Identifying a crystal with a target density of states near the Fermi level among films that contain iridium

The task was to identify which of 12 films that contain iridium has a density of states near the Fermi level of 1.15 states/eV per atom within 0.02 states/eV per atom. The density of states near the Fermi level was computed successively for individual candidates with LDA in the unnamed code.

As a starting point, the table below lists the mean nearest-neighbour distance of each candidate as obtained in earlier calculations.

```
candidate          crystal structure                     film  mean nearest-neighbour distance (Å)
Ti3Ir3Se2O10(100)                  –  10 Å, Se at the surface                                2.001
Mn3Ir(0001)                        –   8 Å, Mn at the surface                                2.332
Mn3Al3Ir2(0001)                    –   8 Å, Al at the surface                                2.437
Al6CuIrMo(100)                  I4mm                    4.0 Å                                2.428
Au2PtIr(11-20)                 P-6m2                    5.5 Å                                2.552
Mg3Mn3Ir2(0001)                    –   8 Å, Mg at the surface                                2.414
Ti3Ir3S2O10(100)                   –   10 Å, S at the surface                                1.983
TiIrO4(100)                        –   10 Å, O at the surface                                1.905
Co2Pt3Ir(11-20)                    –   8 Å, Ir at the surface                                2.530
Ba2IrO4(001)                  I4/mmm                    6.5 Å                                2.205
Ir5Ru(010)                      C2/m                   12.1 Å                                2.608
YIr2Si2(100)                  I4/mmm                   10.0 Å                                2.475
```

Among films that contain iridium, a larger mean nearest-neighbour distance has mostly been found together with a higher density of states near the Fermi level in earlier results, and the selection of candidates was guided accordingly.

1. For Au2PtIr(11-20), the first candidate, the calculation yields 1.02 states/eV per atom.
2. With the value below the target, the search moved to Ir5Ru(010), a crystal with a larger mean nearest-neighbour distance (2.608 Å), which gives 1.15 states/eV per atom.

The result lies within the tolerance, and this crystal is therefore the one sought.